Below, the strain along the line at right angles to a shortest lattice vector under uniaxial stress is varied for WMoTe4 (single layer) until its minimum direct gap lies within 0.004 eV of 1.697 eV. The calculations were done in GPAW with HSE06@PBE. The atomic positions and cell shapes were taken from a prior relaxation with PBEsol. Results can be looked up for the settings -1.5, -0.75, 0, +0.75 and +1.5 %, but not for any intermediate setting.

The first run, at 0 %, gives 1.675 eV. That is too low, and one run alone does not show which way to go, so a second run is made at -1.5 %. It gives 1.710 eV. A straight line through the last two runs reaches the target at about -0.94 %. The nearest setting available is -0.75 %, which gives 1.695 eV. This meets the target within the tolerance. In total the search took three runs.